Here the question is at which share of Te replaced by Se the lattice parameter b of BiSbTe3 (single layer) comes to 7.588 Å (within 0.020 Å). Calculations with CHGNet 0.3.0 in the chgnet package provide the answer. Runs are available at 0, 33.3, 50, 83.3 and 100 % and at no other settings.

Beginning at 83.3 %, we find 7.351 Å. This is too low. We needed a second point to see which direction helps and chose 100 %, which gives 7.258 Å.

A straight line through the last two runs reaches the target at about 41 %. The nearest available setting is 33.3 %, which gives 7.552 Å. The last step went the right way but not far enough, so we continued to 0 %. This gives 7.600 Å. This meets the target of 7.588 Å within the tolerance, which concludes the search.